For Si (P6_3/mmc), the density depends on biaxial strain in the (0001) plane. The aim is a value of 2.267 g/cm³, within 0.004 g/cm³. The calculations are done with MACE-MPA-0 in MACE 0.3.16. The settings at which a calculation may be performed are restricted to -2.25, -1.5, -0.75 and 0 %.

The first run is at -0.75 %. It gives 2.297 g/cm³. So far the result was too high. It is known that stretching a crystal usually lowers its density. That pointed to 0 % as the next setting. The run gave 2.268 g/cm³. The value is close enough to the target. No further runs are needed.